### Reaching a target mean nearest-neighbour distance for AlN (P6_3/mmc) by adjusting the thickness of a film with (10-10) faces

We want the mean nearest-neighbour distance of AlN (P6_3/mmc) to equal 1.8889 Å, within 0.0009 Å. The setting we vary is the thickness of a film with (10-10) faces. Each run is a CHGNet 0.3.0 calculation in the chgnet package. Keep in mind that only a few settings are available. They are 5.7, 8.6, 11.5 and 14.3 Å.

We begin at 5.7 Å. The first run gives 1.8708 Å. A result that is too low at the outermost setting leaves only one direction open. The subsequent run therefore used 11.5 Å, for which the value was 1.8865 Å. We are getting closer. To reach the target, we go further, to 14.3 Å. This yields 1.8892 Å. The result is close enough to the target of 1.8889 Å. We can stop the search now.